We search for the biaxial strain in the (0001) plane that brings the density of Zn2Cd3HgSe6 (P3m1) to 5.87 g/cm³, with a tolerance of 0.01 g/cm³. Each run uses PET-MAD-S 1.6+D3(BJ) in UPET. The calculations can be set up for the following settings and no others: -0.75, 0, +0.75 and +1.5 %.

The first run, at -0.75 %, gives 6.04 g/cm³. It is known that stretching a crystal usually lowers its density. The value so far is too high, so the next run uses 0 %, with a result of 5.98 g/cm³.

A straight line through the last two points hits the target at about +1.38 %. At +1.5 %, the closest available, we obtain 5.87 g/cm³. The deviation from the target of 5.87 g/cm³ is within the tolerance, so no further runs are needed.